### Screening crystals that contain copper by Young's modulus

Among 14 crystals that contain copper, which has a Young's modulus of 142.1 GPa? We accept a deviation of 3.0 GPa. The Young's modulus comes from EAM calculations in LAMMPS, one candidate at a time.

Earlier calculations give the volume per atom of each candidate:

| candidate | structure | volume per atom (Å³) |
|---|---|---|
| CuPt8 | I4/mmm | 14.5 |
| CoCu4 | C2/m | 11.7 |
| Co5Cu3 | R-3m | 11.4 |
| Cu2AgPt | R-3m | 13.9 |
| CoCu3 | P6_3/mmc | 11.8 |
| Fe2CoCu | I4/mmm | 11.7 |
| CoCu | R-3m | 11.4 |
| CoCu | P4/nmm | 11.5 |
| ZrCu2Pd | P4/mmm | 14.9 |
| Cu3AgPt2 | Pm | 13.5 |
| Ni2Cu7 | P-31m | 11.7 |
| AlCoCu2 | R3m | 12.8 |
| Ti4CoNiCu2 | P4mm | 14.5 |
| Co2Cu | I4/mmm | 11.4 |

Earlier results on crystals that contain copper show volume per atom and Young's modulus moving in opposite directions in most cases. So a larger volume per atom points to a lower Young's modulus.

The first calculation, for CoCu (R-3m), gives a Young's modulus of 159.9 GPa.

The value is too high. Next comes CoCu3, whose volume per atom is larger, at 11.8 Å³. It gives 141.0 GPa.

The target was 142.1 GPa, and this crystal meets it. We stop after two runs.